Finding the strain along [001] under uniaxial stress that sets the band gap of La2Zr2O7 (Fd-3m)

Goal: find the strain along [001] under uniaxial stress that gives La2Zr2O7 (Fd-3m) a band gap of 4.40 eV, to within 0.01 eV. Each run is an SCAN calculation in VASP. Geometries were taken from an earlier relaxation with PBEsol. Calculations exist for -2.4, -1.6, -0.8 and 0 % and for no other settings.

We start at -1.6 %. The result is 4.31 eV. Below target. With only one run the direction is unclear, so we test 0 %, which gives 4.42 eV. The target lies between the results at -1.6 % and 0 %. So we try -0.8 %, between them. It gives 4.37 eV. No setting meets the target. -0.8 % and 0 % are neighbours, and the target of 4.40 eV lies between their results. Neither is within the tolerance. The closest is 0 %, with 4.42 eV. A straight line between the two reaches 4.40 eV at about -0.32 %.

Here are all the runs, in the order they were carried out.

```
strain (%)  band gap (eV)
-1.6                 4.31
0                    4.42
-0.8                 4.37
```